# Which share of S replaced by Se brings the electron affinity of HfS2 (single layer) to a set value?

The task is to find the share of S replaced by Se at which HfS2 (single layer) has an electron affinity of 5.913 eV, within 0.020 eV. Calculations with PBEsol in GPAW 26.7.0 provide the answer. You can run the calculation only at 0, 16.7, 83.3 and 100 %.

A first calculation at 83.3 % gives 5.595 eV.

The value is below the target. A single run gives no direction, so you try 100 % next and get 5.572 eV.

The last step went the wrong way, so the next run goes to the other side, to 16.7 %. It gives 5.841 eV.

The last step went the right way but not far enough, so the next run goes further, to 0 %. It gives 5.921 eV.

This lies within the tolerance, so the search stops.

Exactly 5.913 eV corresponds to about 1.7 %, interpolated between the runs.